### Matching a required density across crystals that contain indium

Among 11 crystals that contain indium, the crystal with a density of 5.609 g/cm³, within 0.100 g/cm³, was searched for by calculating candidates individually with r2SCAN+D3(BJ) in GPAW 26.7.0. The mean atomic mass, which is already known for every candidate, is listed below.

| candidate | mean atomic mass (u) |
|---|---|
| Ga2In2TeSe3 (P3m1) | 91.70 |
| InB7P8 (Pmm2) | 27.39 |
| AlInSbAs (R3m) | 84.62 |
| AlInP2 (P3m1) | 50.94 |
| InCu2Au (F-43m) | 109.72 |
| In2AsP (P3m1) | 83.88 |
| AlIn2Sb3 (P3m1) | 103.65 |
| LaInTe3 (P3m1) | 127.31 |
| In2BiAs (P-4m2) | 128.39 |
| InSe (P-6m2) | 96.90 |
| In2TeSe (P6_3mc) | 109.05 |

Earlier data for crystals that contain indium suggest that the mean atomic mass and the density vary together: where the mean atomic mass is higher, the density is mostly higher as well. The choice of candidates followed this pattern.

The search started with AlInP2, yielding 3.721 g/cm³. Since the value was too low, In2AsP was calculated next, its mean atomic mass of 83.88 u being higher. The result was 5.238 g/cm³. A linear estimate based on the two latest results puts the target near a mean atomic mass of 91.94 u. The nearest remaining candidate is Ga2In2TeSe3, with 91.70 u, which yielded 5.378 g/cm³. A straight line through the last two results places the target at a mean atomic mass of about 104.60 u. Of the remaining candidates, AlIn2Sb3 (103.65 u) comes closest, and it gave 5.304 g/cm³. Against expectation, AlIn2Sb3 took the value further from the target. The mean atomic mass therefore does not determine the outcome on its own, and the search proceeded. To raise the value, a candidate with a higher mean atomic mass was selected. In2TeSe, with 109.05 u, gave 5.573 g/cm³. This crystal thus satisfies the target of 5.609 g/cm³ and concludes the search.